Calculations with vdW-DF3-opt2 in Quantum ESPRESSO are used to find the pressure at which the lattice parameter c of Li2HfF6 (P-31m) comes to 4.58 Å, within 0.01 Å. Calculations can be run only at the settings 0, 3, 6 and 9 GPa, so the answer has to be taken from among these values.

The search starts at 0 GPa, with a result of 4.63 Å.

It is known that pressure usually shortens the lattice parameters. As the value obtained so far is too high, the search moves to 3 GPa, and the result there is 4.58 Å.

The result lies within the tolerance, and the search stops here.